Among 13 crystals of four elements, which reaches a minimum direct gap of 2.102 eV to within 0.040 eV? PySCF calculations with PBEsol0, one candidate at a time, will tell. The calculations use structures relaxed previously with PBEsol. For all candidates, the mean atomic mass is known in advance:

| candidate | structure | mean atomic mass (u) |
|---|---|---|
| LaAlAsP | P3m1 | 67.95 |
| AlGa3Sb2As2 | P-4m2 | 78.69 |
| ScIn2BN4 | P3m1 | 42.68 |
| AlGa3As2P2 | P-4m2 | 55.99 |
| ScAlIn2N4 | P3m1 | 44.70 |
| ScGaIn2N4 | P3m1 | 50.04 |
| CsGeI2Br | Cm | 107.85 |
| CuCSN | P6_3mc | 30.41 |
| TlGeI2Br | Cm | 122.14 |
| Sn2PbTe2Se | P3m1 | 129.80 |
| SrCdAsI | Pmm2 | 100.46 |
| RbGeI2Br | Cm | 98.36 |
| Zn2CdHgS4 | P3m1 | 71.50 |

In earlier results for crystals of four elements, mean atomic masses and minimum direct gaps mostly move in opposite directions: a higher mean atomic mass, a smaller minimum direct gap. The selection follows this trend.

We start with AlGa3As2P2 and obtain 2.565 eV. The result is above the target. We move to a higher mean atomic mass and take AlGa3Sb2As2 (78.69 u), which gives 1.601 eV. Linear estimate: mean atomic mass ≈ 66.89 u. Closest remaining candidate: LaAlAsP, at 67.95 u. Result: 1.810 eV. After three runs, the search ends without a match. The results so far and the search rule place the wanted mean atomic mass between 55.99 u and 67.95 u, but none of the untried candidates falls in that range. The closest result was that of LaAlAsP, at 1.810 eV.